We search 11 crystals of space group P4mm that contain germanium for a density of 9.36 g/cm³, within 0.20 g/cm³, using r2SCAN calculations in the unnamed code, one candidate after another. Known in advance is the mean atomic mass of each candidate, as listed here:

```
candidate,mean atomic mass (u)
Ni2Ir2SiGe,100.4
IrRuSiGe,98.5
Ti2Ge2TeO,64.1
Ni2Ru2SiGe,70.0
Nb2V2SiGe,64.7
Ta2Si3Ge,86.5
TiMoGe2,72.3
VIrRuGe,104.2
Hf2Ge2TeO,107.6
HfTaV2Ge2,101.1
WMoSi2Ge2,80.2
```

For crystals of space group P4mm that contain germanium, the mean atomic mass and the density mostly rise together in earlier results, with a higher mean atomic mass going with a higher density. The choice below follows this.

1. First, Ta2Si3Ge is calculated, giving 9.64 g/cm³.
2. The result is too high, so the search moves to a lower mean atomic mass. For WMoSi2Ge2, with 80.2 u, the value is 9.38 g/cm³.

The search among the candidates therefore ends with this crystal, whose result lies within the tolerance.